**Finding the biaxial strain in the (0001) plane that gives MoTe3O12 (R-3) a chosen band gap**

The task is to find the biaxial strain in the (0001) plane at which the band gap of MoTe3O12 (R-3) reaches 1.63 eV, within 0.01 eV. We answer this with PBE calculations in GPAW. Runs are limited to -0.5, 0, +0.5 and +1 %, and no other setting can be chosen.

Our first setting is 0 %. The result is 1.60 eV. That falls short of the target. To learn which way to move, we run a second calculation at +1 % and obtain 1.53 eV. From a straight line through the last two points, the target should lie near -0.43 %. The nearest setting we can use is -0.5 %, and it gives 1.63 eV. This meets the target within the tolerance, and the search is complete after three runs.